Calculations in FLEUR with PBE give the minimum direct gap of one candidate at a time. The search covers 9 crystals that contain niobium. The target is 0.698 eV, within 0.100 eV. Structure relaxation was done separately, with PBEsol. The table lists the known mean atomic mass of each candidate:

```
candidate         mean atomic mass (u)
ScNbO4 (I-4m2)                    33.6
K2NbBiO6 (Fm-3m)                  47.6
NbN (I4_1md)                      53.5
Sc2TaNbO8 (P2)                    41.0
NbAlO4 (P-4m2)                    30.6
NbAlO4 (I-4m2)                    30.6
Li3NbS4 (P-43m)                   30.2
TaNb3N4 (C2)                      64.5
Li2NbBiO6 (R-3)                   41.2
```

A rule from earlier results applies to crystals that contain niobium. Those with a higher mean atomic mass mostly have a smaller minimum direct gap. So the mean atomic mass guides the choice. We start with Sc2TaNbO8. The result is 3.745 eV. That is too high. So a crystal with a higher mean atomic mass comes next: TaNb3N4, whose mean atomic mass is 64.5 u. It gives 0.682 eV. Close enough. This is the crystal with a result near 0.698 eV, and no more candidates are needed.